### Finding the pressure that sets the lattice parameter c of WMo2N3 (Cmc2_1)

This search finds the pressure for which the lattice parameter c of WMo2N3 (Cmc2_1) equals 5.694 Å within 0.002 Å. Calculations: PET-MAD-S 1.6, UPET 0.3.1. Calculations exist for 0, 2.5, 5, 7.5 and 10 GPa and for no other settings.

We start at 0 GPa. The result is 5.726 Å. So far the result is too high. We know that pressure usually shortens the lattice parameters. This points to 2.5 GPa, which gives 5.715 Å. A straight line through the last two runs reaches the target near 7.3 GPa. The closest available setting is 7.5 GPa, which gives 5.693 Å. That is close enough to 5.694 Å. The search stops after three runs.

The runs appear below in the order in which they were done.

```
pressure (GPa)  c (Å)
0               5.726
2.5             5.715
7.5             5.693
```